**Target minimum direct gap for CsRbSnBr6 (F-43m): search over thickness of a film with (110) faces**

For CsRbSnBr6 (F-43m), the thickness of a film with (110) faces giving a minimum direct gap of 1.510 eV within 0.009 eV is located by calculations with PBE in VASP. Calculations are available only at the following settings: 3.9, 7.9, 11.8 and 15.7 Å.

A first calculation at 15.7 Å gives 1.494 eV. The first run used the extreme setting at one end of the available range, and its value was already too low. Only settings on one side of it could therefore raise the value, and the next run used 11.8 Å, which gave 1.516 eV. This lies within the tolerance of the target value, and the search ends here.